Target: a mean nearest-neighbour distance of 2.574 Å for NaFeAs (P4/nmm), within 0.001 Å. The biaxial strain in the (001) plane is varied in PET-OMat-S runs with UPET. Calculations can be done at -3, -2, -1 and 0 % and at no other settings.

A first run at -2 % yields 2.569 Å. The value so far is too low. Since stretching a crystal usually moves its atoms apart, the next run uses 0 %, which gives 2.583 Å. A straight line through the last two runs reaches the target at about -1.3 %. The nearest available setting, -1 %, gives 2.574 Å. The result is within tolerance, which ends the search after three runs.